We want to know at what thickness of a film with (001) faces the minimum direct gap of YbS (rock salt) comes to 2.719 eV, give or take 0.008 eV. To find out, we run r2SCAN in VASP. You can pick from 8.5, 11.3, 14.1 and 17 Å, and no other settings are possible for the runs.

The first run, at 14.1 Å, gives 2.600 eV. Too low so far. To see which way the value moves, we try 11.3 Å and get 2.651 eV. The direction was right but the step was too small. Going on to 8.5 Å, we get 2.723 eV. This value is close enough to the target, and we stop after three runs.

To keep track of what was done, the runs are summarised here in the order they were made.

```
thickness (Å)  minimum direct gap (eV)
14.1                             2.600
11.3                             2.651
8.5                              2.723
```